Among 13 crystals of space group Pmc2_1, we want one with a mean nearest-neighbour distance of 2.7681 Å, give or take 0.0300 Å. The calculations use LDA in SIESTA and treat one candidate per run.

The table below lists the mean atomic mass of each candidate, which is already known.

```
candidate,mean atomic mass (u)
SrPbO2,81.7
GaInSbP,84.3
Sn2SeS3,68.8
PdPtSi2,89.4
VIrSi2,74.8
TaVGe4,87.1
HgCdTe2,142.1
W2TeSe3,122.0
ZrIrSi2,84.9
CdTiO3,41.7
MgCdTe2,98.0
InAlSb2,96.3
LiTeH,45.2
```

Among crystals of space group Pmc2_1, a higher mean atomic mass has mostly gone with a larger mean nearest-neighbour distance in earlier results, and the search uses this to choose the next candidate. Our first calculation, for ZrIrSi2, gives a mean nearest-neighbour distance of 2.5088 Å. Too low, so we choose a higher mean atomic mass. The next candidate is W2TeSe3 (122.0 u), which gives 2.5664 Å. The result is below the target. We move to a crystal with a higher mean atomic mass, HgCdTe2 at 142.1 u, and obtain 2.7861 Å. This crystal therefore meets the target of 2.7681 Å, and the search is complete after three runs.